Calculations with PBEsol in the unnamed plane-wave code are run on 13 crystals that contain selenium in turn. The aim is a mean nearest-neighbour distance of 2.687 Å. The tolerance is 0.020 Å.

The search uses the known mean atomic mass of each candidate, given below.

<table>
<tr><th>candidate</th><th>structure</th><th>mean atomic mass (u)</th></tr>
<tr><td>Cu8Se3O</td><td>F-43m</td><td>63.44</td></tr>
<tr><td>FeRh2Se4</td><td>P-1</td><td>82.51</td></tr>
<tr><td>Ni3Cu3SeS5</td><td>P3m1</td><td>50.50</td></tr>
<tr><td>ZrNbTe2Se2</td><td>P2/m</td><td>99.55</td></tr>
<tr><td>MgCuAgSiSe4</td><td>I-4</td><td>67.46</td></tr>
<tr><td>MgZn3Se2S2</td><td>C2</td><td>55.31</td></tr>
<tr><td>InCuSeS</td><td>Pmm2</td><td>72.35</td></tr>
<tr><td>YSe</td><td>rock salt</td><td>83.94</td></tr>
<tr><td>GaInSe3</td><td>C2/m</td><td>84.29</td></tr>
<tr><td>Li2TaNbSe6</td><td>R3</td><td>76.16</td></tr>
<tr><td>In4TeSeC2</td><td>R3m</td><td>86.23</td></tr>
<tr><td>Ga2CdSe4</td><td>I-4</td><td>81.11</td></tr>
<tr><td>Cs2Pt3Se2S2</td><td>Fmm2</td><td>119.24</td></tr>
</table>

Earlier results cover crystals that contain selenium. They show that a higher mean atomic mass mostly comes with a larger mean nearest-neighbour distance. The workflow uses this to pick candidates. The first calculation is for Ga2CdSe4. The mean nearest-neighbour distance is 2.452 Å. The value is too low. ZrNbTe2Se2 is calculated next, because its mean atomic mass of 99.55 u is higher. The result is 2.683 Å. This is the crystal the search was looking for. It was found after two runs.